**Search over pressure for a set band gap of KAgBr2 (P-3m1)**

KAgBr2 (P-3m1): which pressure gives a band gap of 2.309 eV, to within 0.007 eV? Calculations with PBE in Elk 10.4.9 should answer this. All crystal structures had first been relaxed with r2SCAN. Calculations are limited to the settings 0, 1, 2 and 3 GPa.

At 3 GPa the result is 2.394 eV. An end setting was used first and its value is too high. Only one side is left to search, and 2 GPa comes next, with 2.352 eV. Drawing a straight line through the last two points puts the target near 1.0 GPa. The closest setting on offer is 1 GPa. Result: 2.309 eV. That meets the target of 2.309 eV within tolerance. No further runs needed.